The target is a maximum zone-centre phonon frequency without LO shift of 558 cm⁻¹ ± 2 cm⁻¹ for NbN (WC type). The biaxial strain in the (0001) plane is varied and each setting is evaluated with LDA in SIESTA. Calculations are available only at the following settings: 0, +0.75, +1.5 and +2.25 %.

Starting at +2.25 %, the calculation returns 537 cm⁻¹. An extreme setting was tried first. Its result was too low, which leaves only the settings on one side of it. Of these, +0.75 % is run next and gives 554 cm⁻¹. The step went the right way but fell short. A run further on, at 0 %, yields 563 cm⁻¹. The target of 558 cm⁻¹ falls between the results of the adjacent settings 0 % and +0.75 %, and neither result lies within the tolerance, so no setting qualifies. The best available is +0.75 %, giving 554 cm⁻¹. Interpolating linearly gives an estimate of about +0.42 %.